## Target minimum direct gap for AlGaO3 (R3c): a search over biaxial strain in the (0001) plane

I search for the biaxial strain in the (0001) plane that brings the minimum direct gap of AlGaO3 (R3c) to 6.685 eV ± 0.040 eV, calculating with PBE0@PBE in GPAW. Before these calculations, all structures were relaxed with PBEsol. Available settings: -1.2, 0, +1.2 and +2.4 %. Calculations at other settings are not possible.

Starting at 0 %, I get 6.495 eV. The value is below the target. To find the direction, I run a second point at -1.2 %, which gives 6.668 eV. With 6.668 eV at -1.2 %, the target of 6.685 eV is met, using two runs in all.